The strain along [001] under uniaxial stress at which the density of BaTiO3 (cubic perovskite) equals 6.242 g/cm³ within 0.006 g/cm³ is sought. Calculations are carried out with LDA in VASP 6.6.1. Runs are possible at the following settings only: -2, -1, 0, +1 and +2 %.

The search is started at -1 %, where 6.304 g/cm³ is found.

Because stretching a crystal usually lowers its density and the current value is too high, 0 % is chosen for the next run. It yields 6.274 g/cm³.

The last two runs are joined by a straight line, which meets the target at roughly +1.1 %. A run at +1 %, the nearest available setting, yields 6.243 g/cm³.

The search therefore ends, the target of 6.242 g/cm³ having been reached within the tolerance after three runs.

For reference, all runs are tabulated below in order of execution.

| strain (%) | density (g/cm³) |
|---|---|
| -1 | 6.304 |
| 0 | 6.274 |
| 1 | 6.243 |